# Selection of a crystal by formation energy from crystals that contain antimony

This search looked for a formation energy of −0.2405 eV/atom, within 0.0300 eV/atom, among 13 crystals that contain antimony. The formation energy was computed candidate by candidate with PBEsol in GPAW. The mean atomic mass of each candidate was already known and is listed below.

| candidate | structure | mean atomic mass (u) |
|---|---|---|
| Li2NbSbSe6 | R-3 | 70.24 |
| Li2AgSb | Heusler | 60.88 |
| In2Au3Pd2Sb3 | P2/m | 139.87 |
| Li3Sb | P4/mmm | 35.65 |
| MnPtSb | half-Heusler | 123.93 |
| Ga2In6SbAs7 | Amm2 | 92.16 |
| CdSiSb2 | P4/mmm | 96.00 |
| Al2SbAs | Pmm2 | 62.66 |
| AlIn2Sb2N | Cm | 85.69 |
| AlSb | I-4m2 | 74.37 |
| FeNi6Sb | P4/mmm | 66.22 |
| FeRu6Sb | P4/mmm | 98.00 |
| MnSb4 | C2/m | 108.40 |

Earlier data on crystals that contain antimony linked a higher mean atomic mass with a higher formation energy in most cases. This relation, limited to crystals that contain antimony, directed the search.

1. The search began with In2Au3Pd2Sb3, which gave −0.1328 eV/atom.
2. Too high. A lower mean atomic mass was sought, and MnPtSb, at 123.93 u, gave −0.2637 eV/atom.

With this result inside the tolerance, the crystal was identified and no further candidates were examined. The search used two runs.